The aim is to find, among 12 crystals that contain oxygen, one with a minimum direct gap of 2.26 eV within 0.10 eV. Candidates are calculated one after the other with r2SCAN in the unnamed code. For each candidate, the formation energy from earlier calculations is given in the table.

| candidate | formation energy (eV/atom) |
|---|---|
| HfSiN2O (Cc) | -2.0236 |
| TiSnO4 (I4_1md) | -2.5522 |
| HfSiO4 (P2) | -3.2270 |
| MgSiO3 (P2_1/c) | -3.0686 |
| ZrGeO4 (P-4m2) | -2.4855 |
| SrCu2O2 (I4_1/amd) | -1.5256 |
| SrHf2PbO6 (P4mm) | -3.1760 |
| MgZrAl2O6 (R32) | -3.2434 |
| HfSi2GeO8 (I-4m2) | -2.6848 |
| Ti2SnPb3O9 (Cmmm) | -2.1975 |
| HfTiSiSnO8 (I-4m2) | -2.7915 |
| W3TeO12 (Pmm2) | -1.9290 |

For crystals that contain oxygen, earlier results indicate that the minimum direct gap is mostly smaller where the formation energy is higher. The choice of candidates follows this.

We start with SrHf2PbO6, which gives 3.93 eV.

The result exceeds the target. The next candidate therefore has a higher formation energy: ZrGeO4 (-2.4855 eV/atom), which gives 1.76 eV.

Joining the last two results by a straight line gives about -2.6446 eV/atom as the formation energy for the target. HfSi2GeO8, with -2.6848 eV/atom, is nearest among those left and gives 2.24 eV.

With a result inside the tolerance, this is the crystal sought, found after three runs.